We searched for the strain along [001] under uniaxial stress that brings the volume per atom of Li4Fe4BiAs3 (P4mm) to 15.046 Å³ within 0.010 Å³, calculating each setting with PBEsol in GPAW 26.7.0. Calculations are available only at -2.4, -1.6, -0.8 and 0 %, so the answer is limited to these settings.

Starting at 0 %, we obtain 15.123 Å³. So far the result is too high. Because stretching a crystal usually gives it more volume, the search continued with -0.8 % and obtained 15.047 Å³. The result falls within the tolerance, so no further runs are needed. In total the search took two runs.